The pressure is varied until the calculated change in volume per atom of TaRu2W (Pmmm) comes within 0.200 % of -5.679 %. All runs use PBEsol in VASP. Runs are restricted to the settings 5, 10, 15 and 20 GPa.

The initial run is made at 15 GPa and gives -4.493 %.

With the value too high and the trend unknown, the next run is placed at 5 GPa, giving -1.610 %.

The straight line through the two most recent points crosses the target at about 19.1 GPa. A run at 20 GPa, the nearest available setting, gives -5.813 %.

As this is within the tolerance of the target value, no further runs were made. The search required three runs.